Among 10 crystals that contain tin, a crystal with a band gap of 1.30 eV, within 0.07 eV, is sought. Calculations with rVV10 in the unnamed plane-wave code are carried out for one candidate after another. For each candidate, the formation energy had already been calculated. These values are collected in the table below.

```
candidate           formation energy (eV/atom)
Ba2TiSnO6 (P4/mmm)                      -2.859
BeSnS2 (P-6m2)                          -0.671
AlSnTe3 (P-31m)                         -0.189
GaSn2SbTe5 (P3m1)                       -0.199
VSnSe4 (P2/m)                           -0.414
YSnPBr (R3m)                            -1.010
TiSnS4 (P-6m2)                          -0.719
Ba3Ti2SnO9 (Cmm2)                       -3.030
GeSnSb4S8 (C2/m)                        -0.398
ZnSnO2 (P4/nmm)                         -1.306
```

For crystals that contain tin, earlier results indicate that the band gap mostly falls as the formation energy rises. Candidates were therefore chosen on this basis. AlSnTe3 is calculated first. A band gap of 0.15 eV is obtained. With the result too low, ZnSnO2 is taken next, as its formation energy of -1.306 eV/atom is lower. It gives 1.32 eV. The target 1.30 eV is thereby met, so this crystal was taken as the one looked for.